Which of 10 crystals of space group Fmmm has a maximum zone-centre phonon frequency without LO shift of 383 cm⁻¹, within 8 cm⁻¹? The maximum zone-centre phonon frequency without LO shift is calculated with PBE in VASP 6.6.1, one candidate at a time. The candidates and their known mean atomic mass are as follows:

| candidate | mean atomic mass (u) |
|---|---|
| NbMo2 | 94.94 |
| NaAlAsI | 62.95 |
| W2MoSi6 | 70.24 |
| TaW2 | 182.88 |
| Fe2Ru | 70.92 |
| HfTaSi | 129.17 |
| SiGe | 50.36 |
| WMo2 | 125.25 |
| In2TeS | 97.32 |
| SiSn | 73.40 |

The choice is guided by earlier results for crystals of space group Fmmm: where the mean atomic mass is higher, values of maximum zone-centre phonon frequency without LO shift are mostly lower.

For WMo2, the first candidate, the maximum zone-centre phonon frequency without LO shift is 232 cm⁻¹.

Too low. Moving to a lower mean atomic mass, the next candidate is NaAlAsI (62.95 u), which yields 377 cm⁻¹.

That meets the target of 383 cm⁻¹, and the search stops after two runs.